The question is at which share of Bi replaced by Sb the lattice parameter a of GeSnBi4Se8 (single layer) reaches 4.0301 Å, within 0.0040 Å. Calculations with LDA in CP2K are used to answer it. Calculations could be carried out only at the following settings: 0, 25, 50, 75 and 100 %.

Starting at 50 %, the calculation yielded 4.0094 Å. As the value is too low and the direction is not yet known, a second point was calculated at 0 %. The result was 4.0474 Å.

According to a linear estimate based on the last two runs, the target lies at about 23 %. The nearest possible setting is 25 %, and it gave 4.0300 Å. The result agrees with the target of 4.0301 Å within the tolerance, so no further runs are needed. The search took three runs.